Among 10 point defects in crystals that contain antimony, the search looks for one whose change in volume per atom comes to 1.203 %, give or take 0.200 %, calculating candidates one by one with SCAN in VASP 6.6.1.

The table below gathers the distance to the site's neighbours of each candidate, taken from earlier calculations.

| candidate | crystal structure | defect | mean distance to neighbours (Å) |
|---|---|---|---|
| In4Sb3N | P-4m2 | 25% Cd | 2.3606 |
| AlIn2SbAs2 | P3m1 | Hg-doped, cell of 24 atoms | 2.7059 |
| Ga6InSb5As2 | R3m | 16.7% Cd | 2.7758 |
| Al4Sb3P | Cm | 16.7% Te | 2.7332 |
| Zr2CuSb3 | P-4m2 | 16.7% Si | 2.6888 |
| Al2Ga4SbAs5 | P3m1 | 25% Be | 2.3513 |
| InSb | I-4m2 | 25% Sn, +1% biaxial strain in the (001) plane | 2.9008 |
| BaCa2SbN | P4/mmm | 25% O | 2.6002 |
| AlSb | zinc blende | 25% Pb | 2.9372 |
| LiSb | P4/mmm | Au-doped, cell of 32 atoms | 3.0747 |

Among point defects in crystals that contain antimony, the distance to the site's neighbours and the change in volume per atom tend to rise together in earlier results, so a larger distance to the site's neighbours points to a larger change in volume per atom. This helps decide where to look.

The calculation begins with Zr2CuSb3 with 16.7% Si and returns -1.069 %. Being too low, the result points towards a larger distance to the site's neighbours, so InSb with 25% Sn is tried next. Its distance to the site's neighbours is 2.9008 Å, and it yields 2.583 %. Following a straight line through the last two points leads to a distance to the site's neighbours of about 2.8207 Å. The best match left is Ga6InSb5As2 with 16.7% Cd, with 2.7758 Å, and the calculation returns 1.475 %. A straight line through the last two results puts the target at a distance to the site's neighbours of about 2.7451 Å. Of the crystals left, Al4Sb3P with 16.7% Te comes closest with 2.7332 Å, and it gives 0.236 %. The search closes here with nothing found. The results so far, read together with the rule that guided each choice, place the wanted distance to the site's neighbours between 2.7332 Å and 2.7758 Å. No candidate left to try lies in that range, and the closest any result came was Ga6InSb5As2 with 16.7% Cd's 1.475 %.